# Finding the strain along [11-20] under uniaxial stress that gives Bi2Te2S (R-3m) the wanted volume per atom

Task: find the strain along [11-20] under uniaxial stress at which the volume per atom of Bi2Te2S (R-3m) reaches 30.17 Å³, within 0.02 Å³. Each trial is an LDA calculation in SIESTA 5.4.2. For this exercise, the available settings are limited to -3, -2, -1 and 0 %.

At 0 %, the first run gives 30.22 Å³.

So far the result is too high, and it is known that stretching a crystal usually gives it more volume. The search therefore continues with -1 % and obtains 30.11 Å³.

Since 30.17 Å³ lies between the results for the adjacent settings -1 % and 0 %, and neither is within the tolerance, no available setting fits. The best we can report is 0 %, giving 30.22 Å³. Linear interpolation between the two suggests about -0.5 %.